Finding the biaxial strain in the (111) plane at which CaF2 (fluorite) reaches a target lattice thermal conductivity at 300 K

Task: find the biaxial strain in the (111) plane that gave CaF2 (fluorite) a lattice thermal conductivity at 300 K of 7.7 W/(m K), to within 0.2 W/(m K). The calculations were done with PBEsol in Quantum ESPRESSO. Runs could be carried out only at -1, 0, +1 and +2 %, so the search was restricted to these settings.

The search started with a run at 0 %, which gave 9.0 W/(m K). The value was too high. Since one run could not tell us the direction, we tried +2 % next and obtained 6.5 W/(m K). Drawing a straight line through the last two results, we estimated the target at about +1.0 %. We ran at +1 %, the nearest available setting, and obtained 7.7 W/(m K). This was within the tolerance of the target, and the search ended after three runs.